Finding the biaxial strain in the (100) plane that gives TiRu2Mo (P4/mmm) a chosen volume per atom

At what biaxial strain in the (100) plane does the volume per atom of TiRu2Mo (P4/mmm) reach 14.279 Å³, to within 0.030 Å³? We answer this with r2SCAN calculations in VASP 6.6.1. Since calculations could be done at -1.6, -0.8, 0, +0.8 and +1.6 % only, the question must be answered among these values.

Starting at 0 %, we find 14.553 Å³.
The value so far is too high. Since stretching a crystal usually gives it more volume, the next setting to try is -1.6 %, which gives 14.287 Å³.
We have thus reached 14.279 Å³ within the tolerance, and the search finishes here.